## Finding the biaxial strain in the (111) plane that gives Cu2O (Pn-3m) the wanted volume per atom

Here we search for the biaxial strain in the (111) plane at which the volume per atom of Cu2O (Pn-3m) equals 13.15 Å³ to within 0.01 Å³, using rigid-ion Morse in LAMMPS. The workflow supports runs at 0, +1, +2 and +3 % and at no other settings.

The starting point is +3 %, with a result of 13.26 Å³. The value so far is too high. Since stretching a crystal usually gives it more volume, the next setting to try is +1 %, which gave 13.06 Å³. The linear estimate from the last two runs is about +1.9 %. The nearest setting we can use is +2 %, and it gives 13.15 Å³. That is inside the tolerance for a target of 13.15 Å³, so we stop after three runs.

For reference, here are all the runs described above, in the order we made them.

| strain (%) | volume per atom (Å³) |
|---|---|
| 3 | 13.26 |
| 1 | 13.06 |
| 2 | 13.15 |